# Selection of crystals that contain gallium by band gap

The aim is to identify, among 16 crystals that contain gallium, a crystal with a band gap within 0.07 eV of 2.71 eV. The band gap is obtained with RPBE+D3 in GPAW for a single candidate at a time. Before these calculations, the structures were relaxed with a different method, PBEsol. The following table gives the mean atomic mass of every candidate, which is available beforehand:

```json
[
  {"candidate": "Ga2In2SbAs3 (Cm)", "mean atomic mass (u)": 89.5},
  {"candidate": "Al2Ga2SbAsP2 (P-4)", "mean atomic mass (u)": 56.5},
  {"candidate": "Al3GaAs3P (Pm)", "mean atomic mass (u)": 50.8},
  {"candidate": "AlGa2Sb3 (I-4m2)", "mean atomic mass (u)": 88.6},
  {"candidate": "Ga3SbAs2 (I-4m2)", "mean atomic mass (u)": 80.1},
  {"candidate": "Al3Ga2In3As6P2 (Pm)", "mean atomic mass (u)": 67.3},
  {"candidate": "AlGa2P3 (I-4m2)", "mean atomic mass (u)": 43.2},
  {"candidate": "Ga2O3 (R-3c)", "mean atomic mass (u)": 37.5},
  {"candidate": "GaInSb2 (P3m1)", "mean atomic mass (u)": 107.0},
  {"candidate": "GaAlAs2 (Pm)", "mean atomic mass (u)": 61.6},
  {"candidate": "Ga4SbAs3 (Cm)", "mean atomic mass (u)": 78.2},
  {"candidate": "GaIn3Sb3As (Cm)", "mean atomic mass (u)": 106.8},
  {"candidate": "GaAlAs2 (R3m)", "mean atomic mass (u)": 61.6},
  {"candidate": "Al5Ga2InAs6P2 (Pm)", "mean atomic mass (u)": 56.3},
  {"candidate": "GaInCu2S4 (I-4)", "mean atomic mass (u)": 55.0},
  {"candidate": "GaSb2P3 (Imm2)", "mean atomic mass (u)": 67.7}
]
```

Earlier results for crystals that contain gallium show that those with a higher mean atomic mass mostly have a smaller band gap. This guides the choice of candidates.

1. The search begins with Al3GaAs3P. Its band gap is calculated to be 1.38 eV.
2. Since the value is too low, Ga2O3 is calculated next, its mean atomic mass (37.5 u) being lower. The result is 2.71 eV.

The search thus ends with this crystal, whose value matches the target of 2.71 eV within the tolerance.